We look for a crystal among 9 crystals that contain barium whose maximum zone-centre phonon frequency without LO shift is 161.93 cm⁻¹, to within 9.00 cm⁻¹. Candidates are calculated one by one with MACE-MPA-0 in MACE. We already have the bulk modulus of every candidate from earlier calculations. These values are:

```
candidate	structure	bulk modulus (GPa)
Ba3ZrPb2O9	P-3m1	118
Ba3GeO	Pm-3m	41
Ba2TaRuO6	Fm-3m	162
Ba2AlOsO6	Fm-3m	155
Ba2CaNb3O9	Cmmm	165
BaY2FeO6	R-3	73
BaSr2Ti3O9	P-3m1	174
Ba2NbBiO6	Fm-3m	131
BaSnO3	cubic perovskite	133
```

In earlier results for crystals that contain barium, the maximum zone-centre phonon frequency without LO shift was mostly higher when the bulk modulus was higher. The next candidate is chosen with this in mind.

First we calculate BaY2FeO6, which gives 529.90 cm⁻¹. Since the result exceeds the target, the next choice is Ba3GeO, whose bulk modulus of 41 GPa is lower. It yields 160.35 cm⁻¹. The search therefore ends with this crystal.